This search looks for the pressure at which the longitudinal speed of sound of AlCo (CsCl type) comes to 7.918 km/s, within 0.030 km/s, using PBEsol in VASP 6.6.1. The available runs cover 0, 3, 6, 9 and 12 GPa and no other settings.

The search begins at 0 GPa, with a result of 7.457 km/s. The opening run at the extreme setting falls short of the target. This leaves settings on one side only, and 6 GPa comes next, with a result of 7.761 km/s. A straight line through the two latest results meets the target near 9.1 GPa, so the next run uses 9 GPa and returns 7.902 km/s. The result matches the target of 7.918 km/s within the tolerance, and the search stops after three runs.